We search 9 single layers that contain chlorine for one with a work function of 5.4 eV, within 0.1 eV. One candidate at a time is calculated with r2SCAN in VASP. From earlier calculations, the mean nearest-neighbour distance of every candidate is already known:

```json
[
  {"candidate": "CuCl2", "mean nearest-neighbour distance (Å)": 2.279},
  {"candidate": "TiCl2", "mean nearest-neighbour distance (Å)": 2.474},
  {"candidate": "Y3ICl2", "mean nearest-neighbour distance (Å)": 2.819},
  {"candidate": "VCl3", "mean nearest-neighbour distance (Å)": 2.380},
  {"candidate": "Y3I2Cl", "mean nearest-neighbour distance (Å)": 2.875},
  {"candidate": "ZrCl", "mean nearest-neighbour distance (Å)": 2.639},
  {"candidate": "YCl", "mean nearest-neighbour distance (Å)": 2.772},
  {"candidate": "TiClO", "mean nearest-neighbour distance (Å)": 2.146},
  {"candidate": "Y6I5Cl", "mean nearest-neighbour distance (Å)": 2.998}
]
```

Earlier results for single layers that contain chlorine show that those with a larger mean nearest-neighbour distance mostly have a smaller work function. This rule guides the choice of the next candidate.

The first calculation is for VCl3 and gives 6.4 eV.

The value exceeds the target, so a crystal with a larger mean nearest-neighbour distance comes next. For ZrCl, with 2.639 Å, the result is 3.7 eV.

From the last two results, a straight line points to a mean nearest-neighbour distance near 2.476 Å. TiCl2 is nearest among those left, with 2.474 Å, and gives 4.1 eV.

The search ends here without a match. From the results so far and the rule that guided the search, the wanted crystal should have a mean nearest-neighbour distance between 2.380 Å and 2.474 Å. None of the untried candidates falls in that range. The closest result was that of VCl3, at 6.4 eV.